The target is an ionisation energy of 5.132 eV for GaAs (zinc blende), with a tolerance of 0.008 eV. The thickness of a film with (110) faces is varied between runs, each calculated with MS2 in GPAW 26.7.0. The geometries on which these values rest were obtained by relaxation with PBE. At settings other than 4.1, 10.2, 16.3 and 22.4 Å, no runs could be done.

At 4.1 Å, the first calculation yields 5.418 eV.

The value from the first run is too high, and that run used the extreme setting. Accordingly, the search continues on the one remaining side with 10.2 Å, which gives 5.132 eV.

The result therefore agrees with the target of 5.132 eV within the tolerance, and no further run is needed.